This part searches for a value of the strain along [0001] under uniaxial stress that brings the density of MnB2 (P6/mmm) to 5.706 g/cm³. Results within 0.006 g/cm³ count as a match. The method is PBEsol, and the program is VASP 6.6.1. We were limited to runs at -1.2, 0, +1.2 and +2.4 %.

At +2.4 %, the first run gives 5.627 g/cm³. So far the result is too low. Since stretching a crystal usually lowers its density, the next setting should be 0 %. The run with 0 % gives 5.710 g/cm³. At 0 %, the value is 5.710 g/cm³. This counts as a match for 5.706 g/cm³. In total, two runs were made. An interpolation between the runs gives about +0.12 % for exactly 5.706 g/cm³.